# Finding the biaxial strain in the (100) plane that gives Ga2SeS2 (Imm2) a chosen minimum direct gap

The question is which biaxial strain in the (100) plane brings the minimum direct gap of Ga2SeS2 (Imm2) to 0.588 eV within 0.006 eV. It is answered by runs with PBE in VASP 6.6.1. The available settings are limited to -1.2, 0, +1.2 and +2.4 %.

At +1.2 %, the first calculation gives 0.634 eV. The result is too high, and one run cannot show the direction. So the next run is at -1.2 %, which gives 0.708 eV. Joined by a straight line, the last two runs reach the target at about +2.7 %. So the next run is at +2.4 %, the nearest setting available. It gives 0.590 eV. This is within the tolerance. The search ends.